This section follows a search for the shear strain between [110] and [001] that brings the minimum direct gap of BeSe (zinc blende) to 5.63 eV, with a tolerance of 0.02 eV, based on r2SCANh runs in VASP. The geometries were taken from an earlier relaxation with PBEsol. Runs are available at 0, +1.5, +3 and +4.5 % and at no other settings, which means the setting in question can only be one of these.

The search begins at 0 %, where the result is 5.74 eV. With the first run placed at an extreme setting and its result too high, the remaining choices all lay on one side of it. The search therefore continued with +1.5 %, and the result there was 5.64 eV. That is close enough to 5.63 eV to fall within the tolerance, and no further runs were needed.